## Determination of the biaxial strain in the (001) plane at which Al2SbAs (P-4m2) attains a target density

The aim was to find the biaxial strain in the (001) plane for which the density of Al2SbAs (P-4m2) equals 3.968 g/cm³ to within 0.008 g/cm³. To this end, rSCAN calculations were run with VASP 6.6.1. Calculations can be performed only at the following settings: -2, -1, 0, +1 and +2 %.

A first calculation was made at 0 %, yielding 3.992 g/cm³. So far the result is too high. It is known that stretching a crystal usually lowers its density. Accordingly, +1 % is chosen as the next setting, and 3.951 g/cm³ is obtained. Between 0 % and +1 %, which are neighbours among the available settings, the target of 3.968 g/cm³ is passed, but neither of their results falls within the tolerance. The result closest to the target is that of +1 %, with 3.951 g/cm³. By a straight line between the two results, the target would be reached at about +0.6 %.